## A crystal with the wanted formation energy among crystals of space group Cmme that contain oxygen

Among 10 crystals of space group Cmme that contain oxygen, I looked for one with a formation energy of -0.41 eV/atom, within 0.03 eV/atom, calculating one at a time with PBEsol in Quantum ESPRESSO.

Each candidate's mean atomic mass was known in advance:

```
candidate  mean atomic mass (u)
InAgO                     79.56
InAuO                    109.26
NaAuO                     78.65
TlCuO                     94.64
Y3TaO7                    50.88
CuAuO                     92.17
LiAuO                     73.30
CuAgO                     62.47
TlAuO                    139.12
InCu3O2                   56.24
```

The guide here was a trend from earlier results for crystals of space group Cmme that contain oxygen, in which a higher mean atomic mass mostly comes with a higher formation energy. Starting with CuAgO, I got a formation energy of -0.25 eV/atom. The value was above the target. Going to a lower mean atomic mass meant InCu3O2, at 56.24 u, which gave -0.39 eV/atom. Since this is within the tolerance, this crystal is the answer, found after two runs.